Biaxial strain in the (010) plane as a control of the minimum direct gap in Li5AgCl6 (C2/m)

The aim is the biaxial strain in the (010) plane that brings the minimum direct gap of Li5AgCl6 (C2/m) to 3.575 eV within 0.005 eV. The calculations use LDA in VASP 6.6.1. Calculations are available only at -2, -1, 0, +1 and +2 %.

The calculation at 0 %, the starting point, gives 3.555 eV. A single run leaves the direction open, and the value is below the target. We therefore calculate at -1 % as well and obtain 3.578 eV. The target of 3.575 eV is thus met within the tolerance, and the search stops here. An interpolation between the runs puts the setting for exactly 3.575 eV at about -0.87 %.